This search finds the biaxial strain in the (0001) plane for which Al2O3 (R-3c) reaches a birefringence of -0.0059, with a tolerance of 0.0020. Runs use PBEsol in Quantum ESPRESSO. The answer must come from runs at -3, -2, -1 and 0 %, since these are the only settings that can be computed.

Run 1 is at 0 %: -0.0110.

The opening run at the end of the available range fell short of the target. With one side excluded, -2 % is tried next. It gives 0.0083.

The runs at -2 % and 0 % bracket the target. At -1 %, between them, the result is 0.0000.

Look at -1 % and 0 %. No other setting lies between them. The target of -0.0059 falls between their results. But both results miss the tolerance. So the search ends with 0 % as the closest, at -0.0110. Drawing a straight line between the two results gives about -0.5 %.